## Searching crystals of three elements for a target maximum zone-centre phonon frequency without LO shift

The aim was to find, among 12 crystals of three elements, a crystal whose maximum zone-centre phonon frequency without LO shift equals 232 cm⁻¹ to within 20 cm⁻¹. Each candidate was calculated in turn using PET-OMat-S+D3(BJ) in UPET.

For reference, the previously calculated volume per atom of each candidate is given in the table.

| candidate | volume per atom (Å³) |
|---|---|
| ScCuTe2 (P3m1) | 25.1 |
| BeMoO4 (F-43m) | 19.8 |
| SiGe5P8 (Cc) | 20.7 |
| AlGa4As5 (Cm) | 22.9 |
| Al3As2P (P3m1) | 21.9 |
| Ga3InS4 (P3m1) | 22.5 |
| In4As3P (P-43m) | 27.8 |
| Ga3InSe4 (P3m1) | 25.6 |
| Sc4InN5 (I4/mmm) | 11.5 |
| In5Sb2As3 (C2) | 31.0 |
| SbSeS (C2/m) | 24.2 |
| Na3LiGe4 (Pnma) | 22.4 |

In previous work on crystals of three elements, crystals with a larger volume per atom were found for the most part to have a lower maximum zone-centre phonon frequency without LO shift. This observation informed the order in which candidates were examined.

The initial candidate was In4As3P, whose maximum zone-centre phonon frequency without LO shift came out at 294 cm⁻¹.

The result lies above the target. The next candidate, In5Sb2As3, has a larger volume per atom (31.0 Å³) and gave 214 cm⁻¹.

This crystal thus satisfies the target of 232 cm⁻¹ and concludes the search.